Here we have 14 crystals that contain nitrogen. We want one whose effective electron mass is 0.271 mₑ, give or take 0.030 mₑ. The runs use r2SCAN+rVV10 in VASP 6.6.1, one candidate at a time. Below is the band gap of each candidate, as found in earlier calculations.

```
candidate             band gap (eV)
AlBN2 (Pmma)                  2.823
Al3B5N8 (Amm2)                2.985
Sc5BN6 (R32)                  2.001
ScBN2 (Pmma)                  0.620
GaB5P3N3 (Amm2)               0.794
GaB2N3 (Cmcm)                 2.888
CuAgSi4N6 (P-6m2)             0.307
AlB2PN2 (Amm2)                1.127
Ca3SbN (Pm-3m)                0.695
GaBN2 (P-62m)                 2.754
Al2GaP2N (P3m1)               0.515
BN (Fmm2)                     3.877
Sc2InN3 (I4/mmm)              0.923
LaTiNO2 (I2_12_12_1)          1.611
```

Earlier results for crystals that contain nitrogen show a pattern. Those with a larger band gap mostly have a larger effective electron mass. We use this to choose the next candidate. We begin with Sc2InN3 and obtain 0.332 mₑ. The result is too high. A crystal with a smaller band gap should help. We choose Ca3SbN, at 0.695 eV, and get 0.202 mₑ. Linear estimate puts the band gap at about 0.816 eV, so GaB5P3N3 (0.794 eV) is next. It gives 0.227 mₑ. The search ends here without a match. From the results so far and the rule behind the search, the wanted crystal should have a band gap between 0.794 eV and 0.923 eV. No untried candidate falls in that range. The closest result was that of GaB5P3N3, at 0.227 mₑ.